### Selection from crystals of space group Pm-3m on the basis of transverse speed of sound

A crystal with a transverse speed of sound of 3.99 km/s, within 0.10 km/s, was searched for among 11 crystals of space group Pm-3m. To this end, the transverse speed of sound was computed with UPET, using PET-OMAD-S, for one candidate at a time. The mean nearest-neighbour distance of each candidate, as known from earlier calculations, is listed in the following table.

| candidate | mean nearest-neighbour distance (Å) |
|---|---|
| Y3SnC | 2.62 |
| Cs3RbBr4 | 3.56 |
| SrCa3F8 | 2.37 |
| LaSc3P4 | 2.74 |
| RbAg3Cl4 | 2.86 |
| GaCu3N | 2.12 |
| Rb3KBr4 | 3.39 |
| HfNb3CN3 | 2.21 |
| Sc4As3P | 2.69 |
| Sc3GaN4 | 2.21 |
| Ca3BiN | 2.62 |

Candidates were selected with the help of earlier results for crystals of space group Pm-3m, which show that a larger mean nearest-neighbour distance mostly coincides with a lower transverse speed of sound.

A value of 1.44 km/s was obtained for the first candidate, RbAg3Cl4. As the value was too low, HfNb3CN3 was taken next because of its smaller mean nearest-neighbour distance of 2.21 Å. A value of 4.01 km/s was obtained. With this value, the crystal sought was found, and no further candidates were examined.